A survey of crystals of space group P3m1 for a prescribed mean nearest-neighbour distance

To find a crystal with a mean nearest-neighbour distance of 2.430 Å, within 0.020 Å, among 14 crystals of space group P3m1, the candidates are calculated successively with GFN1-xTB in tblite 0.8.0. Each candidate is listed below with its mean atomic mass, which does not need to be calculated.

| candidate | mean atomic mass (u) |
|---|---|
| Si6Ge5C | 45.3 |
| B3P2N | 18.1 |
| SiGe4Sn | 72.9 |
| NbSi3Ge2C2 | 43.3 |
| SiGeSn | 73.1 |
| Si6GeSn | 45.0 |
| Al3Ga2BAs6 | 56.7 |
| CuAgCl2 | 60.6 |
| Al8As7P | 48.2 |
| TaSi3C4 | 39.2 |
| Ga3As2P | 65.0 |
| Si4GeSnC4 | 35.2 |
| Ga5InSbAs5 | 80.0 |
| AlGa7As8 | 69.7 |

Earlier results for crystals of space group P3m1 show that those with a higher mean atomic mass mostly have a larger mean nearest-neighbour distance, and this guides the choice of candidates. For SiGeSn, the first candidate, the calculation yields 2.501 Å. Being too high, this value points to a crystal with a lower mean atomic mass. AlGa7As8, with 69.7 u, is calculated next and gives 2.481 Å. The result lies above the target. A candidate with a lower mean atomic mass is therefore selected, namely Ga3As2P, at 65.0 u, and its calculation yields 2.467 Å. Drawing a straight line through the two most recent results, the target corresponds to a mean atomic mass of approximately 52.6 u. The closest remaining candidate is Al3Ga2BAs6, at 56.7 u, which gives 2.346 Å. A linear estimate from the last two results suggests a mean atomic mass of roughly 62.5 u. Among the candidates left, CuAgCl2 (60.6 u) is nearest, and its calculation yields 2.429 Å. This identifies the crystal sought, and the search concludes after five runs.